We want the strain along [001] under uniaxial stress at which the uniaxial stress of TiO2 (I4_1/amd) comes to -2.956 GPa, give or take 0.300 GPa, and we are finding it with rev-vdW-DF2 in CP2K 2026.2. The available settings are -2.4, -1.2, +1.2 and +2.4 %, and nothing in between can be run.

The first run, at -1.2 %, gives -1.423 GPa.

Our current value is too high, and more stretching needs more tensile stress. That tells us which side to search, so the next setting was -2.4 %, giving -2.985 GPa. That is within the tolerance, so the search ends here after two runs.